This workflow looks for the thickness of a film with (110) faces that brings the ionisation energy of InP (zinc blende) to 5.570 eV, with a tolerance of 0.006 eV. The calculations use HSE06@PBE in GPAW. The calculations start from structures that were relaxed earlier with PBEsol. Calculations are possible at 4.2, 8.3, 12.5 and 16.6 Å. Settings in between these values are not covered.

A first run is made at 12.5 Å. It gives 5.582 eV.
The value so far is too high, but one run gives no direction. A second run at 8.3 Å gives 5.620 eV.
The result moved away from the target. The search therefore turns to the other side, at 16.6 Å, which gives 5.568 eV.
This value matches 5.570 eV within the tolerance, which ends the search.

Here is the complete set of runs from this workflow, arranged by the order of execution.

```
thickness (Å),ionisation energy (eV)
12.5,5.582
8.3,5.620
16.6,5.568
```